Target: a density of 6.181 g/cm³, within 0.200 g/cm³. Candidates: 9 crystals of space group I4/mmm that contain arsenic. Method: PET-OMAD-S in UPET 0.3.1, one candidate per run.

For all candidates the mean atomic mass is available in advance:

```
candidate   mean atomic mass (u)
BaPd2As2                   100.0
BaCaPd4As4                  90.3
CsZr2As2                    93.0
Ca2ZnAs2                    59.1
CaPd2As2                    80.6
Na4AsI                      49.0
TaAs2                      110.3
CaRu2As2                    78.4
BaRh2As2                    98.6
```

Among crystals of space group I4/mmm that contain arsenic, a higher mean atomic mass has mostly been found together with a higher density in earlier results. This trend is used to select candidates.

Starting with Na4AsI, the result is 2.617 g/cm³. Below target. Next is CaRu2As2, with a higher mean atomic mass (78.4 u). Result: 7.341 g/cm³. Too high. Moving to a lower mean atomic mass, the next run is Ca2ZnAs2 (mean atomic mass 59.1 u), with a result of 3.622 g/cm³. The search ends without a match. Based on the results so far and the selection rule, the wanted crystal should have a mean atomic mass between 59.1 u and 78.4 u, but none of the remaining candidates falls in that range. The closest result was that of CaRu2As2, at 7.341 g/cm³.